Target: a density of 3.5 g/cm³ for LiMgAs (half-Heusler), with a tolerance of 0.1 g/cm³. We vary the pressure and calculate each case with PBEsol in GPAW. Only 0, 5, 10 and 20 GPa are possible settings for a run here.

At 0 GPa the result is 3.0 g/cm³.

So far the result is too low. The physics helps here: pressure raises the density. Following that, we run 5 GPa and obtain 3.3 g/cm³.

Drawing a line through the last two points puts the target near 8.3 GPa. We take 10 GPa, the closest option, and get 3.5 g/cm³.

That is inside the tolerance. No further runs are needed.

The following table puts the runs described above side by side, in the sequence they were made.

```json
[
  {"pressure (GPa)": 0, "density (g/cm³)": 3.0},
  {"pressure (GPa)": 5, "density (g/cm³)": 3.3},
  {"pressure (GPa)": 10, "density (g/cm³)": 3.5}
]
```